The question is which pressure brings the lattice parameter c of SnTeS (P3m1) to 22.6329 Å within 0.0800 Å. It is answered by runs with vdW-DF-cx in VASP 6.6.1. Runs are possible only at 0, 2, 4 and 6 GPa.

The search starts at 0 GPa. The result is 24.2465 Å.

So far the value is too high. It is known that pressure usually shortens the lattice parameters. This points to 2 GPa as the next setting. The result is 23.4005 Å.

A straight line through the last two runs reaches the target near 3.8 GPa. The nearest available setting is 4 GPa, which gives 22.9620 Å.

Joined by a straight line, the last two runs reach the target at about 5.5 GPa. So the next run is at 6 GPa, the nearest setting available. It gives 22.6875 Å.

This lies within the tolerance. The search ends after four runs.